Selecting from crystals of three elements by volume per atom

The target is a volume per atom of 11.413 Å³, within 0.600 Å³. The candidates are 12 crystals of three elements. Each run uses PET-OMat-S in UPET on one candidate. The table below lists the known mean atomic mass of each candidate.

```
candidate  structure  mean atomic mass (u)
Fe3Co4Ni        Amm2                 57.74
CoNiSi4         Pmmn                 38.33
Zr4Si7Ge          C2                 52.84
Cu2PdSn        F-43m                 88.06
AgAu2Bi        P-6m2                177.70
CdSnSb2       Pmn2_1                118.66
Zr2TaC      P6_3/mmc                 93.85
InCuAg         P-6m2                 95.41
Fe2Co3Ge       P-3m1                 60.19
FeCoB2          Imma                 34.10
InFePd6       P4/mmm                101.15
Si2Ge3Pb        P3m1                 80.21
```

The choice of candidates is guided by earlier results. For crystals of three elements, those with a higher mean atomic mass mostly have a larger volume per atom. The first run is for Cu2PdSn. It gives 15.256 Å³. Too high a value calls for a lower mean atomic mass. The next candidate is Fe2Co3Ge, at 60.19 u. The result is 11.669 Å³. This is within the tolerance. This crystal is the one sought.